To find the share of Mg replaced by Zn at which MgO (rock salt) has a band gap of 5.80 eV, within 0.20 eV, a series of r2SCAN calculations was run in the unnamed plane-wave code. Only the settings 0, 25, 50, 75 and 100 % were available for the runs.

The first run, at 100 %, gives 1.57 eV. The opening run sat at one end of the available settings, and the value it produced was too low. The remaining candidates all lie on one side, so 75 % comes next. Its result is 1.88 eV. The direction was correct, but the step fell short. Continuing to 50 % gives 2.34 eV. The result moved toward the target without reaching it, and we continue to 25 %, which yields 3.05 eV. Moving on in the same direction, the next run at 0 % yields 5.68 eV, as the previous step was not large enough. The value is close enough to the target, and the search ends after five runs.

The runs discussed above are summarized below, listed in the sequence in which they were made.

```
share replaced (%)  band gap (eV)
100                          1.57
75                           1.88
50                           2.34
25                           3.05
0                            5.68
```